Here we search 14 lead-doped crystals for one with a substitution energy of 4.38 eV, with a tolerance of 0.30 eV. Each step is a PBEsol calculation in the unnamed code for a single candidate.

Earlier calculations give the distance to the site's neighbours for every candidate, as shown in the following table.

| candidate | crystal structure | defect | mean distance to neighbours (Å) |
|---|---|---|---|
| InBi2SbTe4S2 | – | Pb-doped, sheet, cell of 20 atoms | 3.0602 |
| CuInS2 | P-4m2 | Pb-doped, cell of 32 atoms | 2.6967 |
| Al2GaInP4 | R3m | Pb-doped, cell of 32 atoms | 2.6393 |
| In3Pd2 | P-3m1 | Pb-doped, cell of 30 atoms | 2.7934 |
| AlGaIn2As2P2 | Cm | Pb-doped, cell of 32 atoms | 2.6917 |
| SnSe | rock salt | Pb-doped, cell of 32 atoms | 3.0112 |
| Zr5HfN6 | P-1 | Pb-doped, cell of 24 atoms | 2.4603 |
| Pd9Sn2Bi | P4/mmm | Pb-doped, cell of 24 atoms | 2.8444 |
| MgSi | P-1 | Pb-doped, cell of 36 atoms | 3.0013 |
| Ga2Ag2TeS3 | C2 | Pb-doped, cell of 32 atoms | 2.7529 |
| GaInCuAgSe4 | I-4 | Pb-doped, cell of 32 atoms | 2.8854 |
| ScTaO4 | P2/c | Pb-doped, cell of 24 atoms | 2.2842 |
| Sc3Ga2InN6 | Cm | Pb-doped, cell of 48 atoms | 2.3736 |
| Al4Ga3P7 | R3m | Pb-doped, cell of 42 atoms | 2.6560 |

Among lead-doped crystals, earlier results show that the substitution energy is mostly lower when the distance to the site's neighbours is larger. This guides our choice of candidate.

The first candidate is Pb-doped Al4Ga3P7, and its substitution energy comes out as 2.19 eV.

Too low. The next candidate should have a smaller distance to the site's neighbours, so we take Pb-doped Zr5HfN6, at 2.4603 Å, and get 6.94 eV.

If the distance to the site's neighbours and the result were linked by a straight line, the target would sit at about 2.5658 Å. We choose Pb-doped Al2GaInP4, whose distance to the site's neighbours of 2.6393 Å is closest, and get 2.41 eV.

The search is now finished, and it has not found the crystal we were after. From the rule behind the search and the values computed so far, the distance to the site's neighbours should fall between 2.4603 Å and 2.6393 Å. Checking the remaining candidates shows that none of them is in this range. The nearest result came from Pb-doped Al2GaInP4, at 2.41 eV.